Using the unnamed code and PBEsol, the work function is calculated for candidates from a set of 8 films with (111) faces that contain aluminium, one at a time, until a value within 0.040 eV of 4.371 eV is found. Earlier calculations give the following values of mean nearest-neighbour distance for the candidates.

<table>
<tr><th>candidate</th><th>crystal structure</th><th>film</th><th>mean nearest-neighbour distance (Å)</th></tr>
<tr><td>CeAl3(111)</td><td>Cu3Au type</td><td>14.9 Å</td><td>2.935</td></tr>
<tr><td>CeMgAl6(111)</td><td>–</td><td>10 Å, Mg at the surface</td><td>2.873</td></tr>
<tr><td>ScAl3(111)</td><td>Cu3Au type</td><td>14.1 Å</td><td>2.847</td></tr>
<tr><td>Al2Au(111)</td><td>antifluorite</td><td>6.9 Å</td><td>2.570</td></tr>
<tr><td>CeYAl6(111)</td><td>–</td><td>10 Å, Y at the surface</td><td>2.910</td></tr>
<tr><td>AlFe3(111)</td><td>Cu3Au type</td><td>6.2 Å</td><td>2.474</td></tr>
<tr><td>Ti2Al3Co3(111)</td><td>–</td><td>8 Å, Al at the surface</td><td>2.397</td></tr>
<tr><td>LaCeAl6(111)</td><td>–</td><td>10 Å, La at the surface</td><td>2.869</td></tr>
</table>

Among films with (111) faces that contain aluminium, a larger mean nearest-neighbour distance has mostly gone with a smaller work function in earlier results. The next candidate is chosen on this basis. The first candidate is AlFe3(111). Its work function is 4.961 eV. Above target. Selecting a larger mean nearest-neighbour distance: Al2Au(111), mean nearest-neighbour distance 2.570 Å, result 4.429 eV. The value is too high. ScAl3(111), with its larger mean nearest-neighbour distance of 2.847 Å, is calculated next and yields 4.357 eV. The value lies within the tolerance around the target of 4.371 eV, so this crystal is the one sought.